How we picked a crystal by its Debye temperature from crystals of three elements

The question was which of 14 crystals of three elements had a Debye temperature of 571 K, within 20 K. We calculated the Debye temperature one candidate at a time, with GFN1-xTB in tblite. From earlier calculations we already had the mean nearest-neighbour distance of each candidate, listed below.

```json
[
  {"candidate": "Al3AsP2", "structure": "P-4m2", "mean nearest-neighbour distance (Å)": 2.3945},
  {"candidate": "Al4GaAs5", "structure": "Cm", "mean nearest-neighbour distance (Å)": 2.4186},
  {"candidate": "Al6AsP5", "structure": "C222", "mean nearest-neighbour distance (Å)": 2.3970},
  {"candidate": "TiVC2", "structure": "Fd-3m", "mean nearest-neighbour distance (Å)": 2.0759},
  {"candidate": "B3AsP2", "structure": "Cm", "mean nearest-neighbour distance (Å)": 1.9879},
  {"candidate": "Ga4SbAs3", "structure": "Amm2", "mean nearest-neighbour distance (Å)": 2.5157},
  {"candidate": "Al8As7P", "structure": "P3m1", "mean nearest-neighbour distance (Å)": 2.3973},
  {"candidate": "Co3RhSi4", "structure": "R3", "mean nearest-neighbour distance (Å)": 2.4010},
  {"candidate": "Al4As3P", "structure": "Cm", "mean nearest-neighbour distance (Å)": 2.3875},
  {"candidate": "Si2Ge3Sn", "structure": "Cmc2_1", "mean nearest-neighbour distance (Å)": 2.4696},
  {"candidate": "Si5Ge5Sn2", "structure": "Cm", "mean nearest-neighbour distance (Å)": 2.4684},
  {"candidate": "B4BiP3", "structure": "Amm2", "mean nearest-neighbour distance (Å)": 2.0208},
  {"candidate": "Ag3BrCl2", "structure": "Immm", "mean nearest-neighbour distance (Å)": 2.7808},
  {"candidate": "HfV3C4", "structure": "C2/m", "mean nearest-neighbour distance (Å)": 2.0409}
]
```

Among crystals of three elements, earlier results showed a larger mean nearest-neighbour distance mostly going with a lower Debye temperature, and that guided which candidate we picked.

The search began with B4BiP3, at 614 K.

That was too high, so the next crystal had a larger mean nearest-neighbour distance. It was HfV3C4, with 2.0409 Å, and it gave 559 K.

That matched the target of 571 K, and the search ended after two runs.